Which of these 14 crystals that contain cadmium has a minimum direct gap of 2.0 eV, to within 0.2 eV? We find out by calculating candidates one after another with HSE06 in the unnamed plane-wave code. We did not relax the structures in this step. That had already been done with r2SCAN. Here is the known mean atomic mass for every candidate.

| candidate | structure | mean atomic mass (u) |
|---|---|---|
| Be3CdO4 | I-42m | 25 |
| SrCd2O3 | Immm | 60 |
| CdSnAsP | I2_12_12_1 | 84 |
| CdPb2Te2Se | I4/mmm | 143 |
| CdAg2SiTe4 | I-42m | 108 |
| In2CdF4 | I4/mmm | 60 |
| MgCdSi2P4 | I-4 | 40 |
| CdAg2SiSe4 | I-42m | 84 |
| MgCdSn2P4 | I-4 | 62 |
| Cd2Ge2Sb3P | C2 | 96 |
| Cd2TeSe | I-42d | 108 |
| La2CdSiO6 | R-3 | 51 |
| Zn2CdS3 | Imm2 | 57 |
| Cd3HgS4 | P3m1 | 83 |

Among crystals that contain cadmium, those with a higher mean atomic mass mostly have a smaller minimum direct gap, judging by earlier results. That shapes which candidate we try.

1. Our first run is on Zn2CdS3, which gives 2.8 eV.
2. That is too high, so we move to a crystal with a higher mean atomic mass: Cd3HgS4, at 83 u. It gives 1.5 eV.
3. We fell short, so the next pick has a lower mean atomic mass. That is MgCdSn2P4, with 62 u, giving 1.7 eV.
4. Since the value is too low, we try SrCd2O3, which has a lower mean atomic mass of 60 u. Result: 2.0 eV.

The search is done, since this crystal is the match. Total: four runs.